We looked for the biaxial strain in the (001) plane at which the volume per atom of Zn2Fe3Co3C2 (P4mm) comes to 10.327 Å³, allowing a tolerance of 0.030 Å³. Each run used PBEsol in VASP. Bear in mind that we can only look at -2, -1, 0, +1 and +2 %, since those are the settings for which runs can be done here.

Starting from 0 %, the first result is 10.190 Å³.

The value so far is too low. Since stretching a crystal usually gives it more volume, the next setting to try is +2 %, which gives 10.502 Å³.

From the last two runs, a linear estimate places the target at about +0.9 %. At +1 %, the closest available setting, the result is 10.345 Å³.

The search is finished: the result lies within the tolerance, reached in three runs.